Finding the biaxial strain in the (0001) plane that gives NbN (WC type) a chosen maximum zone-centre phonon frequency without LO shift

Using LDA in the unnamed code, we search for the biaxial strain in the (0001) plane at which the maximum zone-centre phonon frequency without LO shift of NbN (WC type) comes to 554 cm⁻¹, allowing a deviation of 1 cm⁻¹. Our calculations admit no settings other than -0.5, 0, +0.5 and +1 %.

The search opens with a run at 0 %. It yields 560 cm⁻¹. Too high a value and only one run leave the direction open. A second calculation at +1 % returns 548 cm⁻¹. A linear estimate from the last two runs places the target near +0.50 %. We run at +0.5 %, the closest available setting, and obtain 554 cm⁻¹. Here the result reaches the target of 554 cm⁻¹ within the tolerance, and the search ends.